Which of 15 crystals of space group Fmmm has a formation energy of -1.527 eV/atom, within 0.070 eV/atom? We calculate the formation energy with r2SCAN in VASP, one candidate at a time. For all candidates, the mean atomic mass is known in advance:

```
candidate    mean atomic mass (u)
Ti3TaMn4                       68
Ag2Mo5                         99
W2S3O3                         64
Sc2AlIn3N6                     45
Al2TeS                         53
Ga2TeS                         75
La2FeO4                        57
GaInTeSe                       98
Mn3CuO4                        37
Sc2PCl                         39
InRu2Pb3                      156
Nb2W3                         147
Cs2Pd2PtSe4                   110
In2TeS                         97
AgW2                          159
```

The choice is guided by earlier results for crystals of space group Fmmm, in which a higher mean atomic mass mostly goes with a higher formation energy.

1. The first candidate is AgW2, and its formation energy comes out as 0.468 eV/atom.
2. The value is too high. W2S3O3, whose mean atomic mass is lower at 64 u, comes next and gives -1.091 eV/atom.
3. We next take Mn3CuO4, whose mean atomic mass of 37 u is closest to the linear estimate of 37 u from the last two results. It gives -1.555 eV/atom.

The result is within the tolerance, so this is the crystal we were looking for.